At which biaxial strain in the (11-20) plane does the mean nearest-neighbour distance of YAl5N6 (P3m1) reach 1.963 Å, within 0.002 Å? PET-OMat-S+D3(BJ) calculations in UPET answer this. The entries for this crystal cover 0, +1.5, +3 and +4.5 % and no other settings.

A first calculation at 0 % yields 1.919 Å. The last result is too low. As stretching a crystal usually moves its atoms apart, the next candidate is +3 %, whose run gives 1.952 Å.

The last two results, joined by a straight line, point to about +4.0 %. At +4.5 %, the nearest setting, the result is 1.963 Å. This value is close enough to 1.963 Å, so no further runs are needed. Total: three runs.